## Finding the right biaxial strain in the (0001) plane for a target in-plane stress in InGaZnO4 (R3m)

My question here is simple: what biaxial strain in the (0001) plane brings the in-plane stress of InGaZnO4 (R3m) to -2.0 GPa, give or take 0.4 GPa? To find out, I ran PBE calculations in the unnamed code. The settings available to me were limited to -1.6, -0.8, +0.8 and +1.6 %.

I started at +1.6 % and got 3.6 GPa. So far the value was too high. It is well established that more stretching needs more tensile stress, so the next setting to try was +0.8 %, and it gave 1.9 GPa. The linear estimate from the last two runs is about -1.04 %. The nearest setting I can use is -0.8 %, which gives -2.1 GPa. This is within the tolerance, so the search is over.